Finding the pressure at which ScBO3 (R-3c) reaches the wanted band gap

The task is to find the pressure giving ScBO3 (R-3c) a band gap of 4.25 eV, to within 0.01 eV. Runs are done with LDA in CP2K. The crystal structures were relaxed beforehand with PBEsol. At present, runs can be done only at 0, 1.5, 3 and 4.5 GPa.

Starting at 0 GPa gives 4.15 eV.

Result of the first run: too low, at the end of the range of settings. The search therefore continues on the one remaining side, with 1.5 GPa, which gives 4.18 eV.

A straight line through the last two results meets the target at about 5.0 GPa, so we run at the nearest available setting, 4.5 GPa, and get 4.25 eV.

This is within tolerance of the target, so the search ends.